Finding the biaxial strain in the (10-10) plane that gives LiPd (WC type) the wanted mean nearest-neighbour distance

For LiPd (WC type), we search for the biaxial strain in the (10-10) plane that gives a mean nearest-neighbour distance of 2.615 Å, with a tolerance of 0.004 Å. The calculations use PET-OMAD-S in UPET. You can pick from -1.5, 0, +1.5 and +3 %, and no other settings are possible for the runs.

The first setting is 0 %, which gives 2.606 Å.

A value that is too low has to be corrected, and because stretching a crystal usually moves its atoms apart, the correction means going to +3 %. That run gives 2.639 Å.

A linear estimate from the last two runs points to about +0.8 %. We take +1.5 %, the closest available setting, and get 2.628 Å.

Here the search runs out of settings. 2.615 Å lies between what 0 % and +1.5 % give, but both results are outside the tolerance. The nearer one comes from 0 %, with 2.606 Å. A straight line between the two results suggests about +0.6 % as the setting that would reach the target.

The table below lists every run described above, in the order in which it was made.

| strain (%) | mean nearest-neighbour distance (Å) |
|---|---|
| 0 | 2.606 |
| 3 | 2.639 |
| 1.5 | 2.628 |